# Search over biaxial strain in the (0001) plane for a target volume per atom of TiWTe2Se2 (P-6m2)

Which biaxial strain in the (0001) plane gives TiWTe2Se2 (P-6m2) a volume per atom of 23.778 Å³, to within 0.020 Å³? This is determined by calculations with rev-vdW-DF2 in VASP. The choice of setting is restricted to 0, +0.5, +1 and +1.5 %.

Starting at 0 % gives 23.447 Å³. The search moves to +1 %, because the value is too low and stretching a crystal usually gives it more volume. At +1 % the result is 23.771 Å³. That meets the target of 23.778 Å³. Search complete.